# Searching over the biaxial strain in the (0001) plane for a target mean nearest-neighbour distance in NaLiNb2O6 (R3)

For NaLiNb2O6 (R3), which biaxial strain in the (0001) plane gives a mean nearest-neighbour distance of 1.9493 Å, to within 0.0010 Å? Calculations with PBEsol, run in VASP, will tell us. Calculations can only be run at the following settings: -3.6, -2.4, -1.2 and 0 %.

The first run, at 0 %, gives 1.9574 Å. Our value is too high. It is known that stretching a crystal usually moves its atoms apart, so the search continues with -2.4 %. This gives 1.9384 Å. From a straight line through the two most recent points, the target lies near -1.0 %. At -1.2 %, the nearest available setting, the result is 1.9489 Å. As this falls within the tolerance, we stop the search, having made three runs in total.